Crystals of space group I4/mmm: selection by elastic constant C33

The aim is to find, among 8 crystals of space group I4/mmm, one with an elastic constant C33 of 566.72 GPa to within 10.00 GPa. Candidates are calculated one after another using PET-MAD-S 1.6 in UPET. The following table lists the volume per atom of each candidate, known from earlier calculations.

```
candidate,volume per atom (Å³)
ZnHg2N2,15.22
Ta2V3CN4,9.61
TaAs2,16.67
CuAgSn,18.42
TaNb7,18.23
Sc2InN3,11.76
HfTi2C3,11.04
Nb8Au,18.10
```

Previous results show a trend within crystals of space group I4/mmm: a larger volume per atom mostly goes with a lower elastic constant C33. The search uses this to choose.

1. Calculation begins with HfTi2C3, which gives 486.37 GPa.
2. The value is below the target. Moving to a smaller volume per atom, the search turns to Ta2V3CN4 (9.61 Å³), which gives 570.52 GPa.

With this value inside the tolerance, the search is complete after two runs.